Search over strain along [1-100] under uniaxial stress for a wanted mean nearest-neighbour distance of ZrHfN2 (P-6m2)

The aim was to find the strain along [1-100] under uniaxial stress at which the mean nearest-neighbour distance of ZrHfN2 (P-6m2) reached 2.2551 Å, within 0.0020 Å. Calculations with PBEsol in VASP 6.6.1 were used to answer this. Runs were possible only at the following settings: -2.25, -1.5, -0.75 and 0 %.

Starting at -2.25 %, the calculated value was 2.2258 Å. At this point the result was too low. It is known that stretching a crystal usually moves its atoms apart. The search therefore moved to -0.75 %, which gave 2.2457 Å. Following a straight line through the last two points, the target was expected at about -0.04 %. The next run, at 0 %, gave 2.2564 Å. The run at 0 % gave 2.2564 Å, which met the target of 2.2551 Å. The search took three runs.

For reference, the runs described above are listed below in the order in which they were made.

```
strain (%)	mean nearest-neighbour distance (Å)
-2.25	2.2258
-0.75	2.2457
0	2.2564
```